Using the pressure to bring the lattice parameter b of Ru3Mo3P2 (Pm) to a wanted value

Suppose we need Ru3Mo3P2 (Pm) with a lattice parameter b of 2.955 Å, within 0.002 Å. Which pressure achieves this? Calculations with PBEsol in VASP 6.6.1 will tell. Calculations are available only at the following settings: 0, 2, 4 and 6 GPa.

Starting at 0 GPa, the calculation yields 2.965 Å. The value so far is too high. Because pressure usually shortens the lattice parameters, the next setting should lie on the side this indicates, so we try 4 GPa. It gives 2.941 Å.

From a linear estimate based on the last two results, the target lies near 1.7 GPa. At 2 GPa, the closest setting, the result is 2.954 Å. We have reached the target of 2.955 Å within the tolerance, so we stop.